**Finding the thickness of a film with (110) faces that gives SrCaPCl (P4/mmm) a target band gap**

We search for the thickness of a film with (110) faces that brings the band gap of SrCaPCl (P4/mmm) to 1.512 eV within 0.030 eV, using HSE06 in VASP 6.6.1. The structures come from a prior relaxation with r2SCAN. Runs are available at 6.1, 9.1, 12.1 and 15.2 Å and at no other setting.

The first run, at 9.1 Å, gives 1.645 eV.

The value lies above the target. With only one run, the direction is unclear, so a second run at 6.1 Å follows and gives 2.024 eV.

Since the result moves away from the target, we turn to the other side and run at 12.1 Å, which gives 1.507 eV.

The value is close enough to the target, so the search concludes after three runs.